The goal is the share of Ga replaced by In at which AlGa2Sb2As (Cm) has a density of 4.917 g/cm³, to within 0.009 g/cm³. Each run uses PBE in VASP 6.6.1. The available settings are 0, 25, 50, 75 and 100 %. No others can be computed.

A first calculation at 0 % gives 4.810 g/cm³.

The value from the first run is too low. That run used an extreme setting, so every remaining setting lies on one side. We try 25 % next and get 4.860 g/cm³.

A straight line through the last two runs reaches the target near 53 %. The nearest available setting is 50 %, which gives 4.912 g/cm³.

That is within the tolerance, so no further run is needed. Total: three runs.

The runs, in the order they were carried out, are collected here.

```
share replaced (%)  density (g/cm³)
0                             4.810
25                            4.860
50                            4.912
```